Which of the crystals of space group R3 that contain oxygen has the wanted lattice parameter a

The goal is to find, among 12 crystals of space group R3 that contain oxygen, a crystal whose lattice parameter a is 4.887 Å to within 0.020 Å. The lattice parameter a was computed with PBEsol in GPAW 26.7.0, candidate by candidate.

For each candidate, the mean atomic mass is already available:

```
candidate,mean atomic mass (u)
Lu2ScAlO6,51.79
TiCo2SnO6,38.04
Ni3SeO6,35.10
TiZn2SnO6,39.33
Ni3SO6,30.41
ZrTiCd2O6,45.99
ScTiBi2O6,60.68
SiGeSn2O6,43.41
Ni3TeO6,39.97
TiAl3O6,22.48
MgHf2CdO6,58.97
AlGa2InO6,37.72
```

Among crystals of space group R3 that contain oxygen, the earlier data show mean atomic mass and lattice parameter a mostly rising together: a higher mean atomic mass usually means a larger lattice parameter a. The choice of candidates follows that.

Starting with ZrTiCd2O6, the calculated lattice parameter a is 5.496 Å.

Too high. Moving to a lower mean atomic mass, the next candidate is TiAl3O6 (22.48 u), which gives 4.887 Å.

It's within the tolerance, so this is the one. Total: two runs.